**Finding the share of Se replaced by Te that gives SiSnSe3S (single layer) the wanted lattice parameter b**

At which share of Se replaced by Te does the lattice parameter b of SiSnSe3S (single layer) reach 6.32 Å, within 0.03 Å? I answer this question with PBEsol calculations in the unnamed code. I can only run the calculation at the following settings: 0, 16.7, 50, 83.3 and 100 %.

At 50 % the calculation gives 6.43 Å. That is too high, and a single run does not tell me which way to go, so I make a second run at 0 %. It gives 6.25 Å. From the last two runs, a straight line suggests about 19 %. I take 16.7 %, the nearest available setting, which gives 6.41 Å. The search ends without a match. 0 % and 16.7 % are neighbouring settings whose results bracket 6.32 Å, yet both miss the tolerance. I report 0 % as the closest, at 6.25 Å, and a linear interpolation puts the target near 7 %.